The task is to find the pressure at which the lattice parameter a of InSi (I-4m2) reaches 5.2862 Å, within 0.0020 Å. This is answered by calculations with PBEsol in VASP. Runs are possible at 0, 0.5, 1, 1.5 and 2 GPa, and at no intermediate or other setting.

A first run is made at 0 GPa. It gives 5.3189 Å. The result so far is too high, and since pressure usually shortens the lattice parameters, the setting 0.5 GPa is the appropriate next step. It gives 5.3071 Å. Taking the last two runs and assuming a straight line, the target is expected near 1.39 GPa. The nearest possible setting is 1.5 GPa, and it gives 5.2852 Å. This lies within the tolerance of the target value, and no further runs are needed.